# Screening crystals of space group C222 by density

We want to find, among 12 crystals of space group C222, a crystal whose density is 4.970 g/cm³, allowing 0.100 g/cm³. The density is calculated for one candidate after another with optB86b-vdW in VASP.

The table below lists the known mean atomic mass of each candidate.

```
candidate  mean atomic mass (u)
Y2Sc5InN8                  39.3
Y2Sc5AlN8                  33.9
CoNiSn8                   106.7
CoAuSn8                   120.6
Ti3MoSi8                   38.7
CoCuSn8                   107.2
Ti3TaSi8                   45.8
Ti3VSi8                    34.9
HfMo2Si6                   59.9
Y2Sc5GaN8                  36.5
Ti3NbSi8                   38.4
CoAgSn8                   111.6
```

Earlier results for crystals of space group C222 show that those with a higher mean atomic mass mostly have a higher density, and this guides the choice.

1. Our first choice is CoNiSn8. The result is 7.880 g/cm³.
2. That is too high, so we turn to a crystal with a lower mean atomic mass: Y2Sc5InN8, whose mean atomic mass is 39.3 u. It gives 5.284 g/cm³.
3. Since the value is too high, we pick a candidate with a lower mean atomic mass. That is Y2Sc5AlN8, at 33.9 u, which yields 4.724 g/cm³.
4. From a linear estimate based on the last two results, the target lies at a mean atomic mass of about 36.3 u. The nearest remaining candidate, Y2Sc5GaN8 with 36.5 u, gives 5.036 g/cm³.

That settles it: Y2Sc5GaN8, at 5.036 g/cm³, meets the target after four runs.